**Searching films that contain chlorine for a given electron affinity**

Which of 11 films that contain chlorine has an electron affinity of 1.733 eV, to within 0.200 eV? We calculate the electron affinity for one candidate at a time, using HSE06@PBE in GPAW 26.7.0. The crystal structures used here had been relaxed beforehand with another method, PBE.

We start from what earlier calculations have already established, namely the band gap of each candidate, given in the table that follows.

| candidate | crystal structure | film | band gap (eV) |
|---|---|---|---|
| KSClO3(001) | – | 7 Å, S at the surface | 3.578 |
| KClO3(100) | Pnma | 6.9 Å | 6.929 |
| KClO4(001) | – | 7 Å, O at the surface | 7.417 |
| Tl2SnCl6(111) | Fm-3m | 5.9 Å | 3.914 |
| K2PdCl6(111) | Fm-3m | 17.2 Å | 2.465 |
| Ag3BrCl2(100) | Immm | 8.0 Å | 2.563 |
| RbClO3(11-20) | R3m | 12.1 Å | 6.625 |
| RbNaICl(110) | P4mm | 6.5 Å | 4.983 |
| Rb5H4Cl(001) | I4/mmm | 12.4 Å | 3.626 |
| Cs2PbCl6(110) | Fm-3m | 3.8 Å | 2.910 |
| CsTlICl(110) | P4mm | 7.0 Å | 4.029 |

For films that contain chlorine, earlier results indicate that band gap and electron affinity mostly run against each other. A larger band gap tends to mean a smaller value of electron affinity, and we let this steer the search.

1. The search opens with Ag3BrCl2(100), whose electron affinity is 4.336 eV.
2. We are above the target and therefore move to a larger band gap. For RbNaICl(110), at 4.983 eV, we find 1.635 eV.

This is the crystal we were looking for, and it took two runs to find it.